# Setting the in-plane stress of Al2GaInO6 (Cm) through control of biaxial strain in the (010) plane

For Al2GaInO6 (Cm), the biaxial strain in the (010) plane is sought at which the in-plane stress comes to 4.7 GPa, with a tolerance of 1.0 GPa. Each run uses PET-OMat-S as implemented in UPET. The available runs are restricted to the settings -3, -1.5, +1.5 and +3 %.

The first run, at −1.5 %, gives −5.0 GPa. It is known that more stretching needs more tensile stress. With the present value too low, the appropriate next setting is +3 %, and it gives 8.8 GPa.

From the last two runs, a linear estimate puts the target at approximately +1.7 %. The next run is therefore at +1.5 %, the nearest setting available, and gives 4.6 GPa. This meets the target within the tolerance, and the search is concluded.